## The volume per atom of crystals that contain aluminium and the search for a given value

Among 13 crystals that contain aluminium, I looked for one with a volume per atom of 14.7 Å³, within 0.6 Å³, calculating the volume per atom with revPBE+D3(BJ) in VASP for one candidate at a time.

Each candidate's mean atomic mass, known in advance, is given below:

| candidate | structure | mean atomic mass (u) |
|---|---|---|
| AlN | zinc blende | 20 |
| AlFe | CsCl type | 41 |
| Al2O3 | P-6m2 | 20 |
| AlC3 | Cu3Au type | 16 |
| AlN | rock salt | 20 |
| TiAl | CsCl type | 37 |
| ScAl3 | Cu3Au type | 31 |
| AlRu | CsCl type | 64 |
| AlAs | zinc blende | 51 |
| AlN | wurtzite | 20 |
| TiAl3 | I4/mmm | 32 |
| AlSn | WC type | 73 |
| AlNi3 | Cu3Au type | 51 |

To choose the next candidate, I relied on earlier results for crystals that contain aluminium: those with a higher mean atomic mass mostly show a larger volume per atom.

The first calculation, for AlN (wurtzite), gave 10.3 Å³. As the value was too low, I moved to TiAl, whose mean atomic mass of 37 u is higher. It gave 15.1 Å³. This is the crystal sought. The search took two runs in total.